### Biaxial strain in the (001) plane as a route to a target in-plane stress in AlGa2As2P (Imm2)

The question is at which biaxial strain in the (001) plane the in-plane stress of AlGa2As2P (Imm2) reaches 0.5 GPa, within 0.1 GPa. Calculations with RPBE in GPAW 26.7.0 answer it. Calculations are available only at -1, -0.5, +0.5 and +1 %, so the answer must be chosen from these settings.

At −1 %, the starting point, the result is −1.1 GPa. It is known that more stretching needs more tensile stress. The present value is too low, so the search moves to +0.5 % and obtains 0.5 GPa. This agrees with the target of 0.5 GPa within the tolerance, so the search ends after two runs.